For Au (fcc), the question is which pressure brings the Fermi velocity to 13.42 ×10⁵ m/s, within 0.01 ×10⁵ m/s. This is answered by calculations with PBEsol in VASP. Runs are limited to 0, 2.5, 5 and 7.5 GPa, and no intermediate settings are available.

A first calculation is made at 0 GPa and gives 13.36 ×10⁵ m/s. At the extreme setting used first, the value was too low. Settings on one side are therefore the only ones left, and 5 GPa was tried next. It gave 13.48 ×10⁵ m/s.

A linear estimate from the last two results places the target near 2.5 GPa. We therefore run at 2.5 GPa, the closest available setting, and obtain 13.42 ×10⁵ m/s. This agrees with the target of 13.42 ×10⁵ m/s within the tolerance, and the search ends after three runs.

The following table collects all of these runs in the sequence in which they were performed.

| pressure (GPa) | mean Fermi velocity (×10⁵ m/s) |
|---|---|
| 0 | 13.36 |
| 5 | 13.48 |
| 2.5 | 13.42 |